A screen of films that contain platinum by net spin moment per atom

We look for a crystal with a net spin moment per atom of 0.518 μB, allowing 0.070 μB, among 15 films that contain platinum. One candidate at a time is calculated with PBEsol in FLEUR.

For each candidate, the density of states near the Fermi level is already known from previous calculations:

\begin{tabular}{lrrr}
\hline
candidate & crystal structure & film & DOS within 0.2 eV of the Fermi level (states/eV per atom) \\
\hline
Ti2Co3Pt15(111) & – & 11 Å, Ti at the surface & 1.45 \\
FeNi3Pt(100) & – & 7 Å, Pt at the surface & 1.38 \\
CoPd3Pt2(101) & – & 14 Å, Co at the surface & 1.52 \\
Fe3Co4Ni6Pt2(100) & – & 11 Å, Pt at the surface & 1.17 \\
Co2NiPt(001) & – & 9 Å, Ni at the surface & 1.33 \\
LaGdPt6(111) & – & 9 Å, La at the surface & 0.93 \\
Co3Pt(111) & Cu3Au type & 4.2 Å & 1.04 \\
FeCoPt2(110) & Pmmm & 8.7 Å & 0.97 \\
CoNiPt2(110) & Pmmm & 6.4 Å & 1.30 \\
NiPt(11-20) & R-3m & 9.4 Å & 1.58 \\
Fe3Pt(111) & – & 8 Å, Pt at the surface & 1.22 \\
Zn2Co3Pt15(111) & – & 11 Å, Zn at the surface & 1.29 \\
Fe6AuPt(111) & – & 8 Å, Au at the surface & 1.10 \\
Co3Ni2Pt(001) & – & 10 Å, Co at the surface & 1.28 \\
Fe2Pt3Si(110) & – & 11 Å, Si at the surface & 0.57 \\
\hline
\end{tabular}

Within films that contain platinum, the net spin moment per atom has mostly been smaller where the density of states near the Fermi level is higher, according to earlier results. This rule, limited to films that contain platinum, steers the choice of candidates.

1. The first candidate is Co3Ni2Pt(001), with a net spin moment per atom of 1.201 μB.
2. That is too high, so the next candidate has a higher density of states near the Fermi level: NiPt(11-20), with 1.58 states/eV per atom. It gives 0.550 μB.

With this result the search is complete, and this is the crystal that was looked for.